## Locating a target band gap among crystals that contain indium

The question here is which of 11 crystals that contain indium has a band gap of 1.45 eV, within 0.06 eV. The band gap is calculated with vdW-DF-C09 in SIESTA, one candidate at a time. These calculations start from structures previously relaxed with PBE.

The following table gives the known mean atomic mass for every candidate.

| candidate | mean atomic mass (u) |
|---|---|
| GaInN2 (P-4m2) | 53.14 |
| In2O3 (R-3c) | 55.53 |
| GaInO3 (R3m) | 46.51 |
| Nb2InAsS4 (P-3m1) | 62.97 |
| AlGaIn2O6 (P-6m2) | 42.23 |
| Ba2InReO6 (Fm-3m) | 67.17 |
| GaInSe2 (P4/mmm) | 85.62 |
| AlGaInAs3 (P3m1) | 72.72 |
| ScInO3 (C2/m) | 41.55 |
| GaInN2 (Ima2) | 53.14 |
| Al5GaInAs7 (Cm) | 60.28 |

Earlier results for crystals that contain indium show that those with a higher mean atomic mass mostly have a smaller band gap. This guides the choice of the next candidate. We begin with In2O3, which gives 0.79 eV. The result is too low. Following the rule of thumb, we pick GaInO3, which has a lower mean atomic mass of 46.51 u, and obtain 0.00 eV. With GaInO3 the result moved away from the target, so the mean atomic mass does not account for everything. Being below the target, this points to a lower mean atomic mass, so we try ScInO3 at 41.55 u. It yields 2.60 eV. The last two results, taken along a straight line, point to a mean atomic mass of about 43.74 u. Among those left, AlGaIn2O6 with 42.23 u is nearest, and it gives 1.47 eV. That settles the search: this crystal is the one that was looked for.